We want to find the share of N replaced by P at which RbTiCuN2 (P-4m2) has a volume per atom of 18.3 Å³, to within 0.4 Å³, using PBEsol in VASP. Only the settings 0, 25, 50, 75 and 100 % are available for runs, so the search is limited to these.

Starting from 100 %, the result is 24.6 Å³. Since the extreme setting we began with gave a value that was too high, the search could only proceed in one direction. Running 50 % next gave 20.0 Å³.

Fitting a straight line through the two most recent results gives about 32 %, and the nearest setting, 25 %, yields 18.3 Å³. At 25 % we obtain 18.3 Å³, close enough to 18.3 Å³, and the search stops after three runs.